Our goal here is a minimum direct gap of 2.601 eV for AlInO3 (R32), within 0.020 eV. We vary the biaxial strain in the (10-10) plane and calculate each setting with PBEsol in Quantum ESPRESSO. The runs are limited to -2, -1, 0, +1 and +2 %, and nothing in between.

We start at -1 % and get 2.877 eV. We're above the target, but with a single run we can't tell which direction helps. So we run at -2 % and get 2.911 eV. Wrong direction. We go to the other side, to 0 %, and get 2.839 eV. We're heading the right way and need to go further, so we run +2 % and get 2.609 eV. This one lands close enough to 2.601 eV, inside the tolerance, and the search ends.

This table collects the runs described above, in the order we did them.

```
strain (%)  minimum direct gap (eV)
-1                            2.877
-2                            2.911
0                             2.839
2                             2.609
```